# Volume per atom as a selection criterion for crystals of space group P-31m

Which of 9 crystals of space group P-31m has a volume per atom of 23.34 Å³, within 0.70 Å³? The volume per atom is calculated for one candidate at a time with PBE in VASP. The known mean atomic masses of the candidates are as follows.

```json
[
  {"candidate": "NiH3", "mean atomic mass (u)": 15.4},
  {"candidate": "V2MoS6", "mean atomic mass (u)": 43.4},
  {"candidate": "GaAs3", "mean atomic mass (u)": 73.6},
  {"candidate": "NbMo2Te6", "mean atomic mass (u)": 116.7},
  {"candidate": "PC5", "mean atomic mass (u)": 15.2},
  {"candidate": "Be6S", "mean atomic mass (u)": 12.3},
  {"candidate": "PdPt2S6", "mean atomic mass (u)": 76.5},
  {"candidate": "Bi6O", "mean atomic mass (u)": 181.4},
  {"candidate": "Sn2As", "mean atomic mass (u)": 104.1}
]
```

In earlier results for crystals of space group P-31m, those with a higher mean atomic mass have mostly shown a larger volume per atom. The search makes use of this.

1. Starting with NbMo2Te6, one obtains 28.12 Å³.
2. The value lies above the target, so PdPt2S6, whose mean atomic mass of 76.5 u is lower, is calculated next, giving 23.19 Å³.

This crystal meets the target within the tolerance and is the one sought, found after two runs.